A target effective electron mass among crystals that contain magnesium

Our target is an effective electron mass of 0.138 mₑ, within 0.020 mₑ, among 10 crystals that contain magnesium. The effective electron mass is calculated one crystal at a time with PBEsol in VASP. We start from known values. Earlier calculations give the following band gaps:

```json
[
  {"candidate": "La2MgGeO6", "structure": "P4/mmm", "band gap (eV)": 2.96},
  {"candidate": "MgZn5Se6", "structure": "R3", "band gap (eV)": 1.42},
  {"candidate": "Mg3CdHgSe4S", "structure": "Pm", "band gap (eV)": 0.64},
  {"candidate": "Mg2Zn2Te3S", "structure": "Cm", "band gap (eV)": 1.06},
  {"candidate": "Mg6SO5", "structure": "P2/m", "band gap (eV)": 1.92},
  {"candidate": "La2MgSiO6", "structure": "R-3", "band gap (eV)": 4.02},
  {"candidate": "MgZn4Se5", "structure": "R3m", "band gap (eV)": 1.34},
  {"candidate": "Cs2Mg2I3Br3", "structure": "P-6m2", "band gap (eV)": 3.48},
  {"candidate": "MgPbO2", "structure": "Amm2", "band gap (eV)": 0.71},
  {"candidate": "MgZn5Se3S3", "structure": "P3m1", "band gap (eV)": 1.55}
]
```

Among crystals that contain magnesium, a larger band gap mostly goes with a larger effective electron mass, according to earlier results. That helps us pick the next candidate.

1. The first candidate is MgZn4Se5, and its effective electron mass comes out as 0.105 mₑ.
2. That is too low, so next we take a crystal with a larger band gap: MgZn5Se3S3, whose band gap is 1.55 eV. It gives 0.142 mₑ.

Close enough to 0.138 mₑ. This crystal is the one we were after.